### Search over share of Se replaced by S for the target volume per atom of In2CdSe4 (I-4)

The goal is the share of Se replaced by S that brings the volume per atom of In2CdSe4 (I-4) to 27.21 Å³, with a tolerance of 0.20 Å³. The runs use PBEsol in SIESTA. Our setup supports runs at 0, 25, 50, 75 and 100 % only.

We start at 0 % and obtain 27.94 Å³.

The first run uses a setting at the end of the available range and gives a value that is too high. Only settings on one side remain, so the next run uses 50 %, which gives 26.40 Å³.

From a linear estimate on the last two points, the target lies at about 24 %. The run at the nearest setting, 25 %, gives 27.15 Å³.

This value falls within the tolerance, and the search concludes.